The aim is to find the share of Ge replaced by Sb that brings the lattice parameter a of Si4Ge4PbC (Imm2) to 3.808 Å, with a tolerance of 0.010 Å. Runs were done with PBE in the unnamed code. Runs can only be performed at the following settings: 0, 5, 12.5 and 25 %.

Starting at 25 %, the result is 3.521 Å. The first run was made at an extreme of the available settings, and its result was too low. Only settings on one side therefore remain, so 5 % was tried next. This gave 3.705 Å. The change was in the right direction but too small, so the next run was made further on, at 0 %. This gives 3.809 Å. The target of 3.808 Å is thus met within tolerance, and the search stops here.